Calculations with PBE+D3(BJ) in VASP 6.6.1 were used to find the share of I replaced by Br at which Ti2I3Cl3 (Pm) attains a mean nearest-neighbour distance of 2.46 Å, within 0.01 Å. The settings available for the runs are limited to 0, 33.3, 66.7 and 100 %.

The first run, at 66.7 %, gave 2.49 Å. As the value was too high and the direction of change was not yet known, a second run was made at 33.3 %. It gave 2.51 Å.

The direction proved wrong, and a run on the opposite side at 100 % gave 2.46 Å. At 100 %, the result of 2.46 Å satisfies the target of 2.46 Å, so that three runs sufficed.